Searching crystals that contain cadmium for a target band gap

Using PBEsol in VASP, we calculate the band gap of candidates from a set of 15 crystals that contain cadmium, one at a time, until one lies within 0.06 eV of 2.80 eV. For every candidate, the mean atomic mass is known beforehand and listed here.

| candidate | structure | mean atomic mass (u) |
|---|---|---|
| HfIn2CdO6 | P-6m2 | 62 |
| TiCdB2O6 | R-3 | 28 |
| MgCd5S6 | P31m | 65 |
| LaTaCd2N4 | I-4m2 | 75 |
| MnCd3O4 | Pm-3m | 57 |
| ZnCd2Sn3O6 | Cm | 62 |
| Cd3Hg3Te5Se | Cm | 138 |
| MgCd3S4 | P-4m2 | 61 |
| V2CdSe4 | spinel | 76 |
| CdAg2GeTe4 | I-42m | 114 |
| CdPbS2 | Pmmn | 96 |
| Mg7CdTe2Se2S4 | Pm | 51 |
| Cd2PbTe3 | P3m1 | 136 |
| CdHg4S5 | P3m1 | 108 |
| CdS | NiAs type | 72 |

We can use a trend from earlier results here. For crystals that contain cadmium, those with a higher mean atomic mass mostly have a smaller band gap.

First we calculate Cd3Hg3Te5Se and get 0.00 eV. Too low. We pick TiCdB2O6, whose mean atomic mass is lower at 28 u, and obtain 2.76 eV. Its value is close enough to 2.80 eV, which makes it the crystal we wanted. The search took two runs.